Here the aim is to adjust the pressure until the lattice parameter c of CoHSe2 (Cmcm) comes within 0.004 Å of 4.617 Å. Each run is a calculation with PBEsol in SIESTA. It should be kept in mind that runs are possible at 0, 2.5, 5 and 10 GPa and at no other settings.

To begin with, we try 0 GPa, and the result is 4.703 Å. The value so far is too high. We know that pressure usually shortens the lattice parameters, so the next setting to try is 2.5 GPa. It gives 4.674 Å. Assuming a straight line through the two most recent points, we expect the target at about 7.4 GPa. The run at 5 GPa, the nearest available setting, gives 4.650 Å. A straight line through the last two results reaches the target at about 8.4 GPa. The nearest available setting is 10 GPa, which gives 4.620 Å. This lies within the tolerance, and we stop the search at this point.